Selecting from crystals with the wurtzite structure by Debye temperature

We search 9 crystals with the wurtzite structure for one with a Debye temperature of 131 K to within 10 K, running r2SCAN+rVV10 calculations in VASP one candidate at a time.

Here are the candidates together with their known mean atomic mass.

```
candidate  mean atomic mass (u)
InN                          64
BP                           21
InSb                        118
InAs                         95
CdTe                        120
CdSe                         96
InP                          73
HgTe                        164
HgSe                        140
```

Earlier results for crystals with the wurtzite structure show that those with a higher mean atomic mass mostly have a lower Debye temperature. We use this to guide the choice.

We start with InN, whose Debye temperature comes out as 380 K. With the result above the target, the next choice is CdSe, which has a higher mean atomic mass of 96 u. Its result is 174 K. We need to come down, so we try a higher mean atomic mass: InSb at 118 u, which gives 200 K. The rule of thumb does not hold for InSb, whose result moved away from the target. Other factors besides the mean atomic mass matter, so we carry on. We need to come down, so we try a higher mean atomic mass: HgSe at 140 u, which gives 135 K. This is close enough, so the search ends with this crystal after four runs.